For BiSbS3 (C2), the biaxial strain in the (001) plane is to be found at which the minimum direct gap equals 1.247 eV within 0.008 eV. Runs are made with optB88-vdW in CP2K. Prior to these calculations, all structures were relaxed using PBEsol. Only the settings 0, +1, +2 and +3 % can be used for runs.

The first run, at 0 %, gives 1.186 eV. The first run was made at an extreme of the available settings, and the value obtained was too low. Only the settings on one side therefore remain, and +2 % is taken next. It gives 1.288 eV.

On a straight line through the last two results the target lies near +1.2 %. This is approximated by +1 %, which gives 1.252 eV. With this result inside the tolerance, the search is complete after three runs.